# Matching a required volume per atom within crystals of space group P4_2/mmc

Which of 8 crystals of space group P4_2/mmc has a volume per atom of 14.40 Å³ within 0.30 Å³? Candidates are calculated one at a time with PBEsol in VASP. The mean atomic mass of each candidate is already known and is listed below.

```
candidate  mean atomic mass (u)
CuO                       39.77
CdSe                      95.69
ScCoC                     38.63
PtS                      113.57
ZrH                       46.12
AgO                       61.93
TiH                       24.44
TiO                       31.93
```

For crystals of space group P4_2/mmc, earlier results show that those with a higher mean atomic mass mostly have a larger volume per atom. The next candidate is chosen on this basis.

Starting with ZrH, the calculated volume per atom is 12.71 Å³. The result is below the target, so the next candidate has a higher mean atomic mass: AgO, at 61.93 u. It gives 14.25 Å³. The target of 14.40 Å³ is met by this crystal, and the search stops here.